From 8 crystals of three elements, a crystal is to be identified whose density is 7.8 g/cm³, within 0.2 g/cm³. The density is obtained one candidate at a time from PBE calculations in VASP. The following table gives the mean atomic mass of all candidates, as known beforehand.

```
candidate          mean atomic mass (u)
SrCoN2 (P4/mmm)                      44
BaFeO3 (P6_3/mmc)                    48
HfSiF (P4/nmm)                       75
NbBiF (Pmmm)                        107
Cd3SnO (P4mm)                        94
Sr2TiC2 (P6/mmm)                     49
Ga2GeSe3 (P-4m2)                     75
SrSc3Zn (Pm-3m)                      58
```

Earlier results for crystals of three elements show that those with a higher mean atomic mass mostly have a higher density. This guides the choice of candidates.

Starting with SrSc3Zn, the calculated density is 3.3 g/cm³. To raise the result, the search moves to a higher mean atomic mass: Cd3SnO, with 94 u, gives 7.5 g/cm³. Since the value is too low, a candidate with a higher mean atomic mass is chosen, namely NbBiF (107 u). The calculation gives 7.9 g/cm³. The search is thus complete: this crystal meets the requirement within the tolerance.